### Searching gold-doped crystals that contain silver for a chosen substitution energy

Target: a substitution energy of -0.243 eV, within 0.030 eV. The candidates are 8 gold-doped crystals that contain silver. We run r2SCAN calculations in VASP, one crystal after another. For each candidate, the change in volume per atom is known from earlier calculations. The table lists these values.

| candidate | crystal structure | defect | change in volume (%) |
|---|---|---|---|
| ScAg | CsCl type | Au-doped, cell of 32 atoms | -0.2 |
| Mg2Cd3Ag3 | P-6m2 | Au-doped, cell of 24 atoms | -1.1 |
| Li2AgSn | F-43m | Au-doped, cell of 32 atoms | -0.3 |
| Zr2Ag | I4/mmm | Au-doped, cell of 27 atoms | -0.1 |
| InCu2Ag3 | P-6m2 | Au-doped, cell of 24 atoms | 0.0 |
| In2Ag | I4/mcm | Au-doped, cell of 24 atoms | -0.1 |
| ZrAg | P4/nmm | Au-doped, cell of 32 atoms | -0.1 |
| Ag | hcp | Au-doped, cell of 36 atoms | 0.1 |

Among gold-doped crystals that contain silver, a larger change in volume per atom mostly goes with a higher substitution energy. This comes from earlier results. It helps us pick the next candidate.

1. Candidate 1 is Au-doped Li2AgSn. It gives -0.676 eV.
2. Too low. We move to a larger change in volume per atom and try Au-doped Ag (0.1 %). The result is -0.232 eV.

This crystal meets the target of -0.243 eV within the tolerance. We stop here, after two runs.